The volume per atom of Al3CoCu2 (Fmm2) should come to 13.15 Å³ (tolerance 0.07 Å³). The pressure is varied, and each setting is calculated with PBEsol in VASP 6.6.1. We can set up runs at 0, 2.5, 5 and 10 GPa and at no other setting.

Beginning with 0 GPa, the value comes out at 13.35 Å³.

So far the value is too high. Known from physics: pressure lowers the volume per atom. Next run uses 2.5 GPa and gives 13.02 Å³.

Between 0 GPa and 2.5 GPa the result passes 13.15 Å³, yet both miss the tolerance. There is no setting in between. Best available: 2.5 GPa, giving 13.02 Å³. By a straight line between the two, the target would be reached at roughly 1.5 GPa.